# What biaxial strain in the (010) plane gives GaAlN2 (Cm) the wanted volume per atom

For GaAlN2 (Cm) I look for the biaxial strain in the (010) plane that brings the volume per atom to 10.87 Å³, give or take 0.03 Å³, using PBE in VASP 6.6.1. I can only run the calculations at -2, -1, 0, +1 and +2 %.

First run at 0 %: 11.19 Å³. The value so far is too high. Since stretching a crystal usually gives it more volume, I moved to -1 %, which gives 11.04 Å³. A straight line through the last two runs reaches the target at about -2.1 %. The nearest available setting is -2 %, which gives 10.89 Å³. This is close enough to 10.87 Å³, and the search ends.

All runs described above are listed below in the order I made them.

```
strain (%)  volume per atom (Å³)
0                          11.19
-1                         11.04
-2                         10.89
```